For V (bcc), the Fermi velocity is to be brought to 4.188 ×10⁵ m/s, within 0.020 ×10⁵ m/s, by choice of pressure. Each run is a calculation with r2SCAN in the unnamed code. Admissible settings: 0, 4, 8, 12 and 16 GPa. No intermediate values can be computed.

At 0 GPa, the first run yields 4.139 ×10⁵ m/s. The first run, made at the end of the available range, gave too low a value. This leaves the settings on one side only. Of these, 8 GPa is next, and it yields 4.322 ×10⁵ m/s.

From the last two runs, a straight line puts the target near 2.1 GPa. Taking the closest setting, 4 GPa, gives 4.233 ×10⁵ m/s. The search ends without a match. The neighbouring settings 0 GPa and 4 GPa give results on either side of 4.188 ×10⁵ m/s, and both lie outside the tolerance. The nearer of the two is 4 GPa (4.233 ×10⁵ m/s). Linear interpolation places the target at about 2.1 GPa.